This brief seeks the thickness of a film with (11-20) faces that brings the surface energy of HfMoN2 (P-6m2) to 2.397 J/m² within 0.010 J/m², using PBEsol in GPAW. Only the following settings can be calculated: 4.4, 5.9, 7.3 and 8.8 Å.

The search starts at 7.3 Å, which gives 2.439 J/m². The value is too high. With only one run the direction is unknown, so a second run follows at 4.4 Å, giving 2.599 J/m².

Reversing direction, the next run at 8.8 Å returns 2.396 J/m². That meets the target of 2.397 J/m² within the tolerance, and the search stops after three runs.